Calculations with SevenNet-l3i5+D3(BJ) in SevenNet are used to search 12 films with (10-10) faces for one with a surface energy of 0.621 J/m², within 0.100 J/m². Only one candidate is calculated at a time.

Earlier calculations give the mean nearest-neighbour distance of the candidates, which is tabulated below.

```
candidate	crystal structure	film	mean nearest-neighbour distance (Å)
CsCdBr3(10-10)	P6_3/mmc	6.6 Å	2.968
InSb(10-10)	wurtzite	11.8 Å	2.826
Al5GaN6(10-10)	P31m	4.7 Å	1.838
ZnTe(10-10)	P6_3mc	12.4 Å	2.582
AlP(10-10)	wurtzite	13.4 Å	2.334
InN(10-10)	wurtzite	6.1 Å	2.086
AlN(10-10)	wurtzite	5.4 Å	1.804
CdS(10-10)	wurtzite	14.3 Å	2.504
Si5PbC6(10-10)	P31m	14.4 Å	1.877
Na2MgPb(10-10)	P6_3/mmc	4.5 Å	2.981
GaP(10-10)	wurtzite	9.9 Å	2.324
GaInS3(10-10)	R32	3.7 Å	2.375
```

Earlier results for films with (10-10) faces show that those with a larger mean nearest-neighbour distance mostly have a lower surface energy. This is used to guide the choice of the next candidate. A first calculation is made for CsCdBr3(10-10), giving 0.140 J/m². As the result is too low, InSb(10-10) is taken next, its mean nearest-neighbour distance of 2.826 Å being smaller. The calculation gives 0.439 J/m². This is too low, so a crystal with a smaller mean nearest-neighbour distance is taken next: ZnTe(10-10), whose mean nearest-neighbour distance is 2.582 Å. It gives 0.651 J/m². The crystal sought has thus been found, after three runs.